Which of 13 crystals of space group P4/mmm had a density of 8.942 g/cm³, within 0.500 g/cm³? To find out, we calculated the density of one candidate at a time, using MACE-MPA-0 in MACE.

Before starting, we collected the known mean atomic mass of each candidate in a table.

<table>
<tr><th>candidate</th><th>mean atomic mass (u)</th></tr>
<tr><td>Sr2Ir2O5</td><td>71</td></tr>
<tr><td>TiRu2W</td><td>108</td></tr>
<tr><td>La2TiGaO6</td><td>49</td></tr>
<tr><td>Cu6PdRhN2</td><td>62</td></tr>
<tr><td>Al5Ni</td><td>32</td></tr>
<tr><td>KAlSn2O6</td><td>40</td></tr>
<tr><td>Li2ZnSeO</td><td>35</td></tr>
<tr><td>NaAs</td><td>49</td></tr>
<tr><td>La3Al2RuO9</td><td>48</td></tr>
<tr><td>Al3Rh</td><td>46</td></tr>
<tr><td>PtRu</td><td>148</td></tr>
<tr><td>Pt3Ir</td><td>194</td></tr>
<tr><td>BaTi3O6</td><td>38</td></tr>
</table>

We used a trend seen in earlier results for crystals of space group P4/mmm: those with a higher mean atomic mass mostly had a higher density. This guided which candidate we picked.

Our first calculation was for La2TiGaO6, which gave 6.712 g/cm³. Since the value was too low, the next candidate needed a higher mean atomic mass. We took Sr2Ir2O5 (71 u), which gave 8.499 g/cm³. This crystal met the target of 8.942 g/cm³ within the tolerance, so we stopped.